## Selection by maximum zone-centre phonon frequency without LO shift from crystals of space group P4/mmm

This entry searches 8 crystals of space group P4/mmm for a maximum zone-centre phonon frequency without LO shift of 166.1 cm⁻¹ within 20.0 cm⁻¹, calculating one candidate at a time by PBEsol in GPAW 26.7.0. The volume per atom of each candidate is known from earlier calculations and is listed below.

| candidate | volume per atom (Å³) |
|---|---|
| MgCdS2 | 18.7 |
| Al2CoAg | 13.7 |
| AgRu3 | 14.2 |
| ZrNbC2 | 11.8 |
| NaPb | 27.4 |
| ZrVC2 | 10.8 |
| CsNaF2 | 21.7 |
| ZrTaC2 | 11.7 |

In earlier results for crystals of space group P4/mmm, crystals with a larger volume per atom mostly had a lower maximum zone-centre phonon frequency without LO shift. I rely on this when picking the next candidate.

The first candidate is MgCdS2, and its maximum zone-centre phonon frequency without LO shift comes out as 274.4 cm⁻¹.

Since the result lies above the target, I choose a candidate with a larger volume per atom. It is CsNaF2 (21.7 Å³), and the result is 253.1 cm⁻¹.

To bring the value down I take NaPb, whose volume per atom of 27.4 Å³ is larger. It yields 159.7 cm⁻¹.

With this result the crystal matches the target, and I stop.